Which pressure yields the wanted c-axis lattice thermal conductivity at 300 K for La2O3 (P-3m1)

Task: find the pressure at which the c-axis lattice thermal conductivity at 300 K of La2O3 (P-3m1) reaches 5.5 W/(m K), within 0.5 W/(m K). Calculations with PBEsol in VASP answer this. Runs are possible only at 0, 2.5, 5, 7.5 and 10 GPa.

At 0 GPa, the first result is 4.0 W/(m K). Run one took an extreme setting and fell short. Settings on one side are all that is left. Trying 5 GPa gives 8.1 W/(m K). The last two results, joined by a straight line, point to about 1.8 GPa. At 2.5 GPa, the closest setting, the value is 5.8 W/(m K). This lies within the tolerance. Done in three runs.